Adjusting biaxial strain in the (010) plane to reach a chosen strain normal to the plane in IrRu3O8 (Cmmm)

Calculations with r2SCAN in GPAW 26.7.0 were used to find the biaxial strain in the (010) plane that brought the strain normal to the plane of IrRu3O8 (Cmmm) to 0.48 %, within 0.10 %. Settings available for the runs: -2, -1, +1 and +2 %. Nothing in between could be run.

Started at +2 %. Result: -0.95 %. So far the result was too low. It is known that a crystal that is stretched in a plane usually gets thinner across it. On that basis +1 % was chosen next. It gave -0.49 %. A straight line through the last two runs reached the target at about -1.1 %. The nearest available setting was -1 %, which gave 0.50 %. The search ended here, since the result was inside the tolerance. Total: three runs.